Candidates: 10 crystals of space group R-3. Wanted: a minimum direct gap of 1.24 eV, allowing 0.06 eV. Each is calculated in turn with rev-vdW-DF2 in Quantum ESPRESSO.

From previous calculations, the volume per atom of each candidate is as follows.

```
candidate  volume per atom (Å³)
CdSnP2S6                  23.17
InGeTe3                   31.79
Se                        26.43
GeBiTe3                   33.53
GeSiO3                    12.37
CdPSe3                    24.95
SbI3                      41.60
AgBiP2Se6                 25.73
S                         22.52
PbPTe3                    32.88
```

For crystals of space group R-3, a larger volume per atom has mostly gone with a smaller minimum direct gap in earlier results. This guides the choice here.

Began with GeSiO3 and got 3.73 eV. Result above target. Next candidate InGeTe3, whose volume per atom of 31.79 Å³ is larger. It gives 0.47 eV. Linear estimate from the last two results: target near a volume per atom of 27.20 Å³. Closest remaining candidate is Se (26.43 Å³). Result: 1.08 eV. The last two results, joined by a straight line, meet the target at a volume per atom of about 25.02 Å³. Of the remaining crystals, CdPSe3 (24.95 Å³) is closest. It gives 1.25 eV. This crystal meets the target of 1.24 eV. Search ended after four runs.